**Finding a chosen density among crystals of space group I4/m that contain oxygen**

Here the question is which of 8 crystals of space group I4/m that contain oxygen gives a density of 6.472 g/cm³. A deviation of 0.060 g/cm³ is allowed. The density is calculated candidate by candidate, using PET-MAD-S 1.6 in UPET. The table lists the mean atomic mass of each candidate. These values are already known.

```
candidate  mean atomic mass (u)
Ca4ZnO5                      31
Sr2ZrTiO6                    41
MgZn2WO6                     43
Sr2ZrSnO6                    48
MoTeO6                       40
Sr2HfTiO6                    50
La2ScAlO6                    45
TiSnPb2O6                    68
```

Earlier results cover crystals of space group I4/m that contain oxygen. In them, the density is mostly higher where the mean atomic mass is higher. This helps decide which candidate to try.

1. TiSnPb2O6 is calculated first. The result is 8.760 g/cm³.
2. The value is too high. The next crystal, Sr2HfTiO6, has a lower mean atomic mass: 50 u. It gives 6.471 g/cm³.

The search ends with Sr2HfTiO6. Its value of 6.471 g/cm³ meets the target.